Using SIESTA 5.4.2 at the PBEsol level, we search for the biaxial strain in the (001) plane at which the maximum atomic spin moment of Al2CoAg (P4/mmm) equals 0.367 μB within 0.009 μB. Calculations could be carried out only at -3, -2, -1 and 0 %.

The first run, at 0 %, gives 0.405 μB. A result that is too high at the outermost setting leaves only one direction open. The subsequent run therefore used -2 %, for which the value was 0.314 μB. A linear estimate based on the last two runs places the target near -0.8 %. The closest available setting is -1 %, which yields 0.365 μB. With this result inside the tolerance, the search is complete after three runs in total.